It was to be determined at which biaxial strain in the (001) plane the mean nearest-neighbour distance of Zr5Hf2CN6 (Cm) comes to 2.2346 Å within 0.0020 Å. Calculations were performed with VASP 6.6.1 at the PBEsol level. Only the settings -2.4, -1.2, 0, +1.2 and +2.4 % can be used for the runs.

Initially, 0 % was used, and 2.2487 Å was obtained.
A value that is too high has been obtained up to this point. Since stretching a crystal usually moves its atoms apart, the setting -2.4 % is selected next, and the result is 2.2193 Å.
The last two results, joined by a straight line, place the target at about -1.2 %. At -1.2 %, the nearest setting available, 2.2350 Å was obtained.
This lies within the tolerance, and the search is ended.